The problem is to find the strain along [010] under uniaxial stress at which the band gap of BaTiO3 (Amm2) reaches 4.81 eV, within 0.02 eV. Calculations with r2SCAN0 in VASP are used to answer it. It should be mentioned that the crystal structures had been relaxed with PBEsol before these values were calculated. Runs may be carried out at -1.5, 0, +1.5 and +3 %, and at no other settings.

Starting at 0 %, we obtain 4.70 eV.
Because the value is too low and its dependence on the setting is not yet known, a second run follows at +1.5 %. It gives 4.81 eV.
The result is within the tolerance, so the target of 4.81 eV is met and no further runs are needed.